Selection among crystals that contain iron by mean nearest-neighbour distance

The task is to find, among 12 crystals that contain iron, one with a mean nearest-neighbour distance within 0.0100 Å of 2.5866 Å. Each candidate requires a separate PET-OMat-S calculation in UPET 0.3.1. Known mean atomic mass of the candidates:

| candidate | mean atomic mass (u) |
|---|---|
| FeNiTeSe (P-6m2) | 80 |
| MnFe2PdPt2 (P4/mmm) | 111 |
| La2FeRuSi2 (P-4m2) | 82 |
| Fe3Co5Pt8 (Amm2) | 126 |
| Zr2FeAu3 (R-3m) | 138 |
| Ca2NbFeO6 (Amm2) | 32 |
| Sc4Fe3CoRh4 (P2/m) | 68 |
| Fe3CoNi4 (Pm) | 58 |
| VFeBi (half-Heusler) | 105 |
| MnCr2Fe (P4/mmm) | 54 |
| MnFe7CoNi5 (P4mm) | 57 |
| Fe2Ni (C2/m) | 57 |

Rule from earlier results, limited to crystals that contain iron: a higher mean atomic mass mostly goes with a larger mean nearest-neighbour distance. This rule guides the choice.

The first run, on Fe3Co5Pt8, yields 2.6374 Å.

The result exceeds the target. The next candidate has a lower mean atomic mass: MnFe2PdPt2 (111 u), giving 2.6910 Å.

Contrary to the guide, MnFe2PdPt2 moves the result away from the target. The mean atomic mass is therefore not the only factor, and the search goes on. Since the value lies above the target, La2FeRuSi2 is chosen for its lower mean atomic mass of 82 u. It yields 2.6136 Å.

A linear estimate gives about 72 u for the mean atomic mass required. Among the candidates not yet calculated, Sc4Fe3CoRh4 is closest at 68 u. Its result is 2.5907 Å.

The tolerance is met, and this crystal is the one looked for. The search took four runs.